The goal is a mean nearest-neighbour distance of 2.2335 Å for Sc4AlN5 (R-3m), within 0.0020 Å. We change the biaxial strain in the (0001) plane and calculate the mean nearest-neighbour distance with PBE, using VASP 6.6.1. Only the settings 0, +1, +2 and +3 % can be used for the runs.

The first run is at 0 %. It gives 2.2090 Å. With +1 % we get 2.2212 Å. We chose this setting because the last value was too low and stretching a crystal usually moves its atoms apart.

From the last two runs, a straight line points to about +2.0 %. We use +2 %, the nearest available setting. The result is 2.2335 Å. This is within the tolerance, so the search ends.